Using revPBE in Quantum ESPRESSO, candidates from 10 crystals that contain boron are calculated one after another to find a density of states near the Fermi level of 0.99 states/eV per atom, within 0.04 states/eV per atom. All calculations start from structures previously relaxed with PBE. The following table gives the mean atomic mass of each candidate, which is already known.

```
candidate  structure  mean atomic mass (u)
Ti3AlB         Pm-3m                  36.3
Ta6Si2B        P-62m                 128.1
Hf4W2BN        P-3m1                 138.3
VBC2             R3m                  21.4
Hf4Mo2BN       P-3m1                 116.3
Ni6Si2B        P-62m                  46.6
FeCoMo4B4       P4/m                  54.2
NbBC2            R3m                  31.9
AlFe2B2         Cmmm                  32.1
Ti6Si2B        P-62m                  39.4
```

Among crystals that contain boron, a higher mean atomic mass has mostly gone with a higher density of states near the Fermi level in earlier results. The choice of candidates follows this trend.

The first candidate is VBC2, with a density of states near the Fermi level of 0.09 states/eV per atom.

With the result too low, Hf4W2BN is chosen for its higher mean atomic mass of 138.3 u. It yields 1.03 states/eV per atom.

Here the search stops, since this crystal meets the target within the tolerance.